The runs below search 11 crystals of space group R3m for one whose maximum zone-centre phonon frequency without LO shift is 186.75 cm⁻¹, allowing 20.00 cm⁻¹ either way. Each run covers one candidate and uses r2SCAN in the unnamed code.

Earlier calculations give the mean nearest-neighbour distance for every candidate, as shown in the following table.

| candidate | mean nearest-neighbour distance (Å) |
|---|---|
| PbZrO3 | 2.11 |
| Cd2SbCl | 2.76 |
| In4SbAs2P | 2.64 |
| Cu3AsSe3S | 2.32 |
| Hg5Te2Se3 | 2.71 |
| AlGaCO | 1.92 |
| KNbO3 | 2.06 |
| In7Sb2As4P | 2.65 |
| AlCuSeS | 2.27 |
| GaInGeO4 | 2.00 |
| Cd5Se2S3 | 2.57 |

Among crystals of space group R3m, earlier results suggest that the maximum zone-centre phonon frequency without LO shift mostly falls as the mean nearest-neighbour distance rises. The search uses this to choose the next candidate.

The search begins with In4SbAs2P, which gives 308.85 cm⁻¹. To bring the result down, the search picks a crystal with a larger mean nearest-neighbour distance: Cd2SbCl (2.76 Å). It gives 177.21 cm⁻¹. This crystal meets the target of 186.75 cm⁻¹, which ends the search.